Ba3CaNb2O9 (P-3m1): setting the density through the choice of biaxial strain in the (0001) plane

To find the biaxial strain in the (0001) plane at which Ba3CaNb2O9 (P-3m1) has a density of 5.52 g/cm³ (within 0.01 g/cm³), I ran a series of PBE calculations in Quantum ESPRESSO 7.5. The available settings are limited to 0, +1, +2 and +3 %, so the answer has to be taken from among these.

At 0 %, the calculation gives 5.73 g/cm³.

Because stretching a crystal usually lowers its density, and the current value is too high, the appropriate next step is +1 %. The run there gives 5.66 g/cm³.

Linearly, the target would be reached at about +3.0 %. The nearest setting available is +3 %, and it yields 5.52 g/cm³.

This meets the target within the tolerance. The search is complete after three runs.

Below is a summary of every run mentioned above, listed in the order in which it was made.

| strain (%) | density (g/cm³) |
|---|---|
| 0 | 5.73 |
| 1 | 5.66 |
| 3 | 5.52 |